This section looks for the pressure that gives BaLiLaTeO6 (F-43m) a lattice parameter a of 7.9177 Å, allowing a tolerance of 0.0100 Å. The calculations were carried out with r2SCAN in the unnamed plane-wave code. It should be said that runs could only be carried out at 0, 4, 8 and 16 GPa, and no intermediate settings were considered.

The search began with a run at 8 GPa, giving 7.8434 Å.

It is known that pressure usually shortens the lattice parameters. As the result up to this point was too low, this pointed towards 4 GPa, which gave 7.9161 Å. The result is within the tolerance of the target, so the search finished after two runs.